## Screening of crystals of four elements for a wanted maximum zone-centre phonon frequency without LO shift

Among 11 crystals of four elements, one with a maximum zone-centre phonon frequency without LO shift of 420.32 cm⁻¹, within 20.00 cm⁻¹, is sought. The maximum zone-centre phonon frequency without LO shift is calculated for one candidate after another with PBEsol in CP2K 2026.2.

The mean nearest-neighbour distance of each candidate is known from earlier calculations and is listed below.

```
candidate	mean nearest-neighbour distance (Å)
Lu2GaInO6 (P-6m2)	2.059
Al3GaAs2P2 (Fmm2)	2.411
KLaTi2O6 (Fm-3m)	2.108
GePbTeS (R3m)	2.885
CdGeBiN (P3m1)	2.204
BaSrTi2O6 (Fm-3m)	2.141
BaPd2SbP (P4mm)	2.689
Al2GaSbAs2 (I-4m2)	2.526
Ba2ZrNbO6 (Fm-3m)	2.226
AlInBiP (R3m)	2.522
AlGaIn2Sb4 (P3m1)	2.742
```

For crystals of four elements, a larger mean nearest-neighbour distance has mostly been found together with a lower maximum zone-centre phonon frequency without LO shift. The next candidate is chosen on this basis.

1. CdGeBiN is calculated first and yields 579.44 cm⁻¹.
2. The result exceeds the target, and a candidate with a larger mean nearest-neighbour distance is therefore chosen, namely AlInBiP (2.522 Å). It yields 400.80 cm⁻¹.

This crystal is therefore the one sought, and the search is ended.